# A crystal of required maximum zone-centre phonon frequency without LO shift, sought among crystals that contain germanium

The task is to find, among 9 crystals that contain germanium, one with a maximum zone-centre phonon frequency without LO shift of 254.3 cm⁻¹ to within 30.0 cm⁻¹. Candidates are calculated one by one with LDA in SIESTA. The table below lists the mean nearest-neighbour distance for each candidate, taken from earlier calculations.

| candidate | structure | mean nearest-neighbour distance (Å) |
|---|---|---|
| GeSnC2 | P-6m2 | 1.9751 |
| ScGe4Sn3 | Pm-3m | 2.8255 |
| GePbC2 | P-6m2 | 2.0267 |
| ZrGe | rock salt | 2.6904 |
| GePbAs2 | R3m | 2.5232 |
| Hf2SiGeO8 | I-4m2 | 1.7533 |
| GeBiSbTe4 | R3m | 3.0039 |
| SiGe7 | Amm2 | 2.4244 |
| Si3Ge | P3m1 | 2.3592 |

Among crystals that contain germanium, a larger mean nearest-neighbour distance has mostly gone with a lower maximum zone-centre phonon frequency without LO shift in earlier results, and the choice is guided by this.

The first calculation, for Si3Ge, yields 501.7 cm⁻¹. The result exceeds the target. The next candidate is therefore ZrGe, whose mean nearest-neighbour distance is larger at 2.6904 Å, and it yields 256.0 cm⁻¹. The result falls within the tolerance of the target, so this is the crystal being sought.